We calculate the volume per atom of Mg3ZnO4 (Pm-3m) with rigid-ion Morse in LAMMPS 22 Jul 2025 at several values of the biaxial strain in the (001) plane, and stop when it reaches 9.170 Å³ within 0.020 Å³. At present the workflow accepts just the settings -3, -2, -1 and 0 %.

We start at 0 % and get 9.409 Å³. The result so far is too high. Since stretching a crystal usually gives it more volume, the search moves to -2 %, which gives 9.179 Å³. This is within the tolerance, so the search ends.